We search for the biaxial strain in the (001) plane that brings the strain normal to the plane of Ba2SrTi3O9 (Cmmm) to 1.59 %, with a tolerance of 0.10 %. Each run uses SevenNet-l3i5 in SevenNet. The choice of settings is limited to -2, -1, +1 and +2 %.

We start at +2 % and obtain -1.39 %.

So far the result is too low. We know that a crystal that is stretched in a plane usually gets thinner across it. This points to -1 % as the next setting, which gives 0.77 %.

A straight line through the last two runs reaches the target at about -2.1 %. The nearest available setting is -2 %, which gives 1.59 %.

The result lies within the tolerance, and the target of 1.59 % is met after three runs.